Our target is a volume per atom of 22.63 Å³ for Ga2InP3 (P3m1), within 0.03 Å³. We vary the biaxial strain in the (0001) plane and calculate each setting with PBEsol in SIESTA 5.4.2. The answer has to come from a fixed set of settings, because runs are possible only at 0, +0.5, +1 and +1.5 %.

A first calculation at 0 % gives 22.24 Å³. The last value is too low, and stretching a crystal usually gives it more volume. So we step to +1 %, where the calculation returns 22.57 Å³. We are moving toward the target, but too slowly. A run further on, at +1.5 %, gives 22.74 Å³. The search ends without a match. Between the neighbouring settings +1 % and +1.5 % the result crosses 22.63 Å³, yet both miss the tolerance. +1 % gives the nearest value, 22.57 Å³, and the crossing lies at about +1.18 % by linear interpolation.